**Finding a crystal with a set Fermi velocity among crystals of space group P4/nmm**

The question for this entry: which of 10 crystals of space group P4/nmm has a Fermi velocity of 3.412 ×10⁵ m/s, within 0.080 ×10⁵ m/s? We calculate the Fermi velocity with PBE+D3(BJ) in VASP, one candidate at a time.

The candidates and their known mean atomic mass are listed in the table below.

```
candidate  mean atomic mass (u)
InP                       72.90
NiSe                      68.83
FeTe                      91.72
NiS                       45.38
CuS                       47.80
InSb                     118.29
CoSe                      68.95
CoS                       45.50
InAs                      94.87
FeS                       43.95
```

A useful guide for crystals of space group P4/nmm: in earlier results, a higher mean atomic mass mostly came with a higher Fermi velocity. We choose candidates with this in mind.

First up is InSb, with a result of 6.338 ×10⁵ m/s. The result is above the target. We move to a lower mean atomic mass and pick CoS (45.50 u), which gives 3.054 ×10⁵ m/s. Drawing a straight line through the last two points, we expect the target near a mean atomic mass of 53.44 u. So we take CuS (47.80 u) and get 3.484 ×10⁵ m/s. The result lies within the tolerance, so this crystal is the one we wanted.